### Search over biaxial strain in the (010) plane for a target mean nearest-neighbour distance of HfAlGaMoO8 (Cm)

Target: a mean nearest-neighbour distance of 1.832 Å (tolerance 0.001 Å) for HfAlGaMoO8 (Cm), to be reached by adjusting the biaxial strain in the (010) plane. Method r2SCAN, code VASP. The available settings are -2.4, -1.2, 0, +1.2 and +2.4 %, and runs at any other setting are not possible.

The first run, at +2.4 %, gives 1.858 Å. The current value is too high. Since stretching a crystal usually moves its atoms apart, the next run uses 0 %, which gives 1.848 Å. From the last two runs, a linear estimate gives roughly -3.8 %. The closest setting that can be used is -2.4 %. It yields 1.832 Å. This matches the target within tolerance. Three runs in total.